Finding the pressure at which Al3As2P (Imm2) reaches a given band gap

We wish to determine the pressure for which Al3As2P (Imm2) has a band gap of 2.09 eV, allowing a tolerance of 0.01 eV. Each trial is a calculation with mBJ, carried out in VASP. All structures entered the calculations in the form obtained from an earlier relaxation with PBE. The admissible settings for a run are 0, 1.5, 3 and 6 GPa. No other values can be treated.

The calculation at 0 GPa, our starting point, gives 2.22 eV.

The first run was made at the extreme setting, and the value obtained is too high. Only settings on one side remain, so 1.5 GPa is taken next. It gives 2.19 eV.

From a linear estimate based on the last two runs, the target should be reached at about 6.5 GPa. The run at 6 GPa, the nearest possible setting, gives 2.09 eV.

This lies within the tolerance of the target, and the search ends here after three runs.